Which of these 14 single layers comes to an ionisation energy of 6.174 eV within 0.200 eV? Candidates are taken one at a time, with HSE06@PBE calculations in GPAW 26.7.0. These runs used structures relaxed previously with r2SCAN. Values of band gap already calculated for the candidates:

| candidate | band gap (eV) |
|---|---|
| GeP | 2.363 |
| ZrMo2O8 | 5.093 |
| ZrI2 | 0.848 |
| Bi2Sb2TeSe5 | 1.074 |
| ZrBr2 | 1.138 |
| GeS | 2.460 |
| Al6TeSe5 | 2.685 |
| WSe2 | 2.004 |
| CdPb2Br6 | 3.856 |
| ZrCl2 | 1.151 |
| LaTe2I2 | 1.756 |
| Zr2SeS3 | 1.846 |
| ZnPbCl6 | 3.024 |
| BiOF | 5.176 |

The choice is steered by earlier results for single layers, in which band gap and ionisation energy mostly rise together, a larger band gap going with a higher ionisation energy. A first run on Zr2SeS3 returns an ionisation energy of 6.624 eV. That is too high, so a crystal with a smaller band gap is next: LaTe2I2, whose band gap is 1.756 eV. It gives 6.078 eV. This crystal is the one sought, and the search ends.